### Finding the pressure that gives AgHgIBr (P3m1) a chosen volume per atom

This part searches for a value of the pressure that brings the volume per atom of AgHgIBr (P3m1) to 24.830 Å³. Results within 0.200 Å³ count as a match. The method is PBE+D3(BJ), and the program is VASP. The calculations can only be done at 0, 1.5, 3 and 6 GPa.

A first run is made at 1.5 GPa. It gives 27.812 Å³. So far the result is too high. Since pressure lowers the volume per atom, the next setting should be 3 GPa. The run with 3 GPa gives 26.592 Å³. The last two runs define a straight line. This line reaches the target at roughly 5.2 GPa. The run at the nearest setting, 6 GPa, gives 24.843 Å³. This result is within the tolerance of the target. The search ends here.

All runs are collected in the following table. They appear in the order in which they were done.

```
pressure (GPa)	volume per atom (Å³)
1.5	27.812
3	26.592
6	24.843
```